For Ta3NbC2 (P2/m), the share of C replaced by B giving a density of states near the Fermi level of 0.375 states/eV per atom within 0.007 states/eV per atom is located with PBEsol calculations in VASP 6.6.1. Runs exist for 0, 6.25, 12.5 and 25 % and for no other setting.

Starting at 25 %, the result is 0.470 states/eV per atom.

The first run used an extreme setting and gave a value above the target, so only settings on one side remain. The next is 6.25 %, which gives 0.379 states/eV per atom.

This meets the target within tolerance, which ends the search.